Among 13 crystals of space group Cm, the one sought has a minimum direct gap of 0.732 eV, allowing 0.100 eV. Its minimum direct gap is obtained candidate by candidate with r2SCAN in VASP. From earlier calculations, the formation energy of every candidate is already known:

```
candidate,formation energy (eV/atom)
AlGa2As2P,-0.53
Al2InBiP2,-0.36
AlBiO3,-2.32
MgZn3Cd2O6,-1.70
Al3Ga4As7,-0.53
HfAl4Si2GeO14,-3.07
In4Te5S,-0.48
Al5InSb5As,-0.29
Al6GaAs6P,-0.62
Ga4P3F3,-1.37
Si11Sn,0.15
Al5In2As6P,-0.56
TaNbN2,-0.94
```

Within crystals of space group Cm, earlier results link a higher formation energy to a smaller minimum direct gap in most cases, which guides the choice of candidates. HfAl4Si2GeO14 comes first. Its minimum direct gap is 4.708 eV. Too high a value calls for a higher formation energy. The candidate Si11Sn, with 0.15 eV/atom, is calculated next and gives 0.277 eV. On a straight line through the previous two results, the target falls at a formation energy of about -0.18 eV/atom. Next is Al5InSb5As (-0.29 eV/atom), giving 0.960 eV. Search outcome: based on the results so far and the rule that guided the search, the wanted crystal should have a formation energy between -0.29 eV/atom and 0.15 eV/atom. None of the untried candidates falls in that range. The closest result was that of Al5InSb5As, at 0.960 eV.